This search finds the biaxial strain in the (100) plane for which the mean nearest-neighbour distance of TaVMoO8 (Cm) equals 1.7791 Å within 0.0004 Å. Calculations: r2SCAN, VASP. The search is limited to -4.5, -3, -1.5 and 0 %. Runs at other settings are not possible.

A first calculation at −1.5 % returns 1.7874 Å.

So far the result is too high. We know that stretching a crystal usually moves its atoms apart. This points to −3 %, which gives 1.7868 Å.

The change was in the right direction but too small. A run further on, at −4.5 %, gives 1.7791 Å.

That is close enough to 1.7791 Å. The search stops after three runs.